This section looks for the share of As replaced by Te that gives WMoAs2P2 (Cm) a distance to the site's neighbours of 2.645 Å, allowing a tolerance of 0.004 Å. The calculations were carried out with PET-MAD-S 1.6 in UPET. Because the available runs cover just 0, 8.33, 12.5 and 25 %, the question can only be answered to the resolution of these settings.

The search began with a run at 25 %, giving 2.670 Å.

The first run used the setting at one end of the available range, and the value it gave was too high. This meant that only the settings on one side of it were left to try, so the next run used 12.5 %, which gave 2.655 Å.

This is closer but still short of the target, so I moved further in the same direction to 8.33 %, which gives 2.644 Å.

This lies close enough to the target of 2.645 Å, and the search was therefore stopped after three runs.

If the runs are interpolated, a value of exactly 2.645 Å would occur at roughly 8.71 %.